Which of the crystals that contain titanium reaches the wanted volume per atom?

This report follows a search among 11 crystals that contain titanium. The target is a volume per atom of 13.442 Å³ within 0.200 Å³, and we calculate each candidate with MACE-MPA-0 in MACE.

Each candidate comes with a known mean atomic mass, listed below.

```
candidate	mean atomic mass (u)
BaTiS3 (cubic perovskite)	56.28
BaTi2SnO6 (P4/mmm)	44.78
TiV3Co8Sn4 (Pm-3m)	71.69
TiNbVN3 (P3m1)	38.96
Ti2InCu (I4/mmm)	68.52
TiTaCoRu (P4mm)	97.20
Sr2TiIrO6 (I4/m)	51.13
BaTiO3 (R-3)	46.64
Ti8BiO7 (Cmmm)	43.99
TiTaSi (Ima2)	85.63
KTi2BiO6 (Pmm2)	43.98
```

Earlier results for crystals that contain titanium show that those with a higher mean atomic mass mostly have a larger volume per atom, and this guides the choice. First we calculate TiTaSi and obtain 15.844 Å³. The last value lies above the target, so the next candidate needs a lower mean atomic mass. We choose TiV3Co8Sn4 (71.69 u), which gives 13.574 Å³. This crystal is the one the search looks for, so it ends here.